**SnPb3S4 (Cmmm): finding the pressure that gives the wanted density**

At what pressure does the density of SnPb3S4 (Cmmm) reach 7.37 g/cm³, within 0.03 g/cm³? We answer this with r2SCAN calculations in VASP. Only a fixed set of settings can be run: 0, 2, 4 and 6 GPa.

The first run, at 0 GPa, gives 6.95 g/cm³. The last value was too low. Since pressure raises the density, the right move is toward 2 GPa. The result there is 7.17 g/cm³. A straight line through the last two runs reaches the target at about 3.8 GPa. The nearest available setting is 4 GPa. It gives 7.37 g/cm³. The search ends here, after three runs, since this result meets the target within the tolerance.